Selection of a crystal with a target formation energy from crystals of space group Pm

Among 11 crystals of space group Pm, a crystal is sought whose formation energy equals −1.305 eV/atom to within 0.060 eV/atom. Candidates are calculated one after the other with PBEsol in Quantum ESPRESSO.

Earlier calculations provide the mean nearest-neighbour distance for each candidate, as given in the following table.

\begin{tabular}{lr}
\hline
candidate & mean nearest-neighbour distance (Å) \\
\hline
MgZn3O4 & 1.968 \\
Li4Cd2GeSnS8 & 2.352 \\
ScNbNi2 & 2.590 \\
Zr2HfSi3N8 & 1.839 \\
ScZn2GaIn2O8 & 1.994 \\
AlIn5As5P & 2.559 \\
Ni2PdRuGe4 & 2.397 \\
Al3GaSb2As2 & 2.504 \\
Sc3Al3GaBN8 & 1.845 \\
Nb2AlCoS2 & 2.311 \\
TiTaWN3 & 2.149 \\
\hline
\end{tabular}

In earlier results for crystals of space group Pm, the mean nearest-neighbour distance and the formation energy mostly rise together: a larger mean nearest-neighbour distance goes with a higher formation energy. This is used to select candidates. Starting with Ni2PdRuGe4, the calculation gives a formation energy of −0.365 eV/atom. Since the value is too high, a candidate with a smaller mean nearest-neighbour distance follows, namely MgZn3O4 with 1.968 Å. The calculation gives −1.776 eV/atom. A straight line through the last two results puts the target at a mean nearest-neighbour distance of about 2.111 Å. Of the remaining candidates, TiTaWN3 comes nearest (2.149 Å), and it gives −1.277 eV/atom. This identifies the crystal sought, after three runs.